I searched for the strain along [110] under uniaxial stress at which the minimum direct gap of SnSe2 (I-42d) is 2.70 eV, give or take 0.01 eV, using GLLB-SC in GPAW 26.7.0. These calculations start from structures that had already been relaxed with HSE06. Runs are possible at -4.5, -3, -1.5 and 0 % and at no setting in between.

First I tried -3 % and got 2.61 eV. Since the value was too low and a single run gives no direction, I tried -4.5 % next and got 2.56 eV.

Going by a straight line through the last two points, about -0.3 % should hit the target. The nearest setting, 0 %, gave 2.70 eV. Since that falls inside the tolerance, no further runs were needed. In total it took three runs.